## Adjusting biaxial strain in the (001) plane to set the density of Ge5C3 (Cm)

For Ge5C3 (Cm), the biaxial strain in the (001) plane giving a density of 5.62 g/cm³, within 0.02 g/cm³, was sought. The runs used PET-MAD-S 1.6 in UPET. Runs were available for -1.5, 0, +1.5 and +3 %, and only for these.

A first run was made at 0 %. It gave 5.72 g/cm³.

+1.5 % was run next and gave 5.62 g/cm³. It lay on the side indicated by physics, since stretching a crystal usually lowers its density and the value so far had been too high. The search ended here, since the result was within the tolerance.